We search for the biaxial strain in the (10-10) plane at which the band gap of ScInS2 (P6_3/mmc) reaches 0.878 eV within 0.006 eV, computing each run with HSE06 in VASP 6.6.1. Runs are possible only at -1, -0.5, 0, +0.5 and +1 %, and the search therefore stays within this set.

The first run, at +0.5 %, gives 0.972 eV. The result exceeds the target. We test 0 % to learn which way the value moves and get 0.941 eV. From a linear estimate through the last two points, the target lies at about -1.02 %. At the nearest setting, -1 %, we find 0.874 eV. This is close enough to the target of 0.878 eV, and the protocol ends after three runs.